The question addressed is which biaxial strain in the (001) plane gives BaSrZrSnO6 (F-43m) a volume per atom of 14.69 Å³ to within 0.04 Å³. The answer comes from a series of rigid-ion Morse calculations in LAMMPS 22 Jul 2025. The available settings are -1.2, 0, +1.2 and +2.4 %, and runs at any other setting are not possible.

A first calculation at 0 % yields 14.16 Å³. It is known that stretching a crystal usually gives it more volume. With the value so far too low, the workflow continues on the side this indicates and calculates +2.4 %, which yields 14.67 Å³. Since the result falls inside the tolerance, the search is complete after two runs.